**On the biaxial strain in the (001) plane required for a specified density in TiO2 (rutile)**

Calculations with SevenNet-l3i5 in SevenNet 0.13.0 are used to find the biaxial strain in the (001) plane at which the density of TiO2 (rutile) matches 4.05 g/cm³, with a tolerance of 0.01 g/cm³. Runs were possible at -1.5, -0.75, 0, +0.75 and +1.5 % only, and the discussion below is confined to these settings.

As a starting point, the calculation at -1.5 % gives 4.21 g/cm³. At 0 %, the calculation gives 4.13 g/cm³. This setting was selected because the preceding value was too high and because stretching a crystal usually lowers its density.

Drawing a straight line through the two most recent results, the target would be met at approximately +1.50 %. The calculation is therefore made at +1.5 %, the nearest available setting, and gives 4.05 g/cm³. As this value is within the tolerance of the target, the search is concluded, having required three runs in total.